Finding the biaxial strain in the (0001) plane at which NaBiS2 (R-3m) reaches a target volume per atom

The question addressed here is the biaxial strain in the (0001) plane needed for the volume per atom of NaBiS2 (R-3m) to reach 23.21 Å³ within 0.02 Å³. It is answered by PET-OMAD-S calculations run in UPET. Calculations are available only at -1.5, -1, -0.5 and 0 %.

The initial run is made at −1.5 % and gives 23.07 Å³. It is known that stretching a crystal usually gives it more volume. Given a result that is too low, the search continued with −0.5 %, which gave 23.35 Å³. A linear estimate from the last two runs places the target near −1.00 %. The closest setting that can be used is −1 %, and it yields 23.21 Å³. The result is close enough to 23.21 Å³ to lie within the tolerance, so the search stops here.